The mean nearest-neighbour distance of AlSe (single layer) should come to 2.455 Å (tolerance 0.001 Å). The strain along a shortest lattice vector under uniaxial stress is varied, and each setting is calculated with PBEsol+D3(BJ) in VASP 6.6.1. Runs can be done only at -0.75, 0, +0.75 and +1.5 %.

Starting at -0.75 %, the calculation gives 2.443 Å. Stretching a crystal usually moves its atoms apart. With the value too low, that points to 0 % as the next setting. Result: 2.447 Å.

The last two runs, joined by a straight line, put the target near +1.50 %. Next is +1.5 %, the nearest available, with 2.455 Å. That is within the tolerance of the target, so the search stops here.

For reference, here is the full list of runs so far, oldest first.

```
strain (%)  mean nearest-neighbour distance (Å)
-0.75                                     2.443
0                                         2.447
1.5                                       2.455
```